**Search over biaxial strain in the (001) plane for a target volume per atom of Y2BiO2 (I4/mmm)**

For Y2BiO2 (I4/mmm), the biaxial strain in the (001) plane is sought at which the volume per atom equals 20.604 Å³ to within 0.040 Å³. The runs were made in VASP with PBE. Only the settings -0.75, 0, +0.75 and +1.5 % are available for the runs.

A first run was made at 0 %, giving 20.517 Å³. With the value so far being too low, the search is moved towards +1.5 %, because stretching a crystal usually gives it more volume. This run gives 20.944 Å³. Since the target falls between the values at 0 % and +1.5 %, a run at +0.75 %, between the two, was made and gave 20.730 Å³. No available setting meets the tolerance. The results for the neighbouring settings 0 % and +0.75 % enclose the target of 20.604 Å³, and the closer of the two is obtained with 0 %, at 20.517 Å³. Linear interpolation between them places the target at about +0.31 %.